### Screening crystals with the rock-salt structure for a target volume per atom

Among 8 crystals with the rock-salt structure, a crystal with a volume per atom of 17.8 Å³, within 0.5 Å³, was sought. Candidates were calculated one after another with RPBE+D4 in the unnamed plane-wave code.

For all candidates, the mean atomic mass had already been established. It is listed below.

```
candidate  mean atomic mass (u)
CaO                       28.04
BaO                       76.66
AlN                       20.49
MgO                       20.15
SnSe                      98.84
CdO                       64.20
GaN                       41.87
LiCl                      21.20
```

Earlier results for crystals with the rock-salt structure showed that those with a higher mean atomic mass mostly had a larger volume per atom, and this guided the choice of candidates.

1. The search began with SnSe, which gave 26.3 Å³.
2. To bring the value down, the search moved to a lower mean atomic mass: CdO, with 64.20 u, gave 13.3 Å³.
3. A straight line through the last two results placed the target at a mean atomic mass of about 76.19 u. Of the remaining candidates, BaO came nearest, with 76.66 u, and gave 21.6 Å³.

The closest value obtained was 21.6 Å³, for BaO. The results up to that point, read together with the rule used to choose candidates, indicated that the wanted crystal would have a mean atomic mass between 64.20 u and 76.66 u. Because no remaining candidate had a mean atomic mass within that range, the search was concluded after three runs without a match.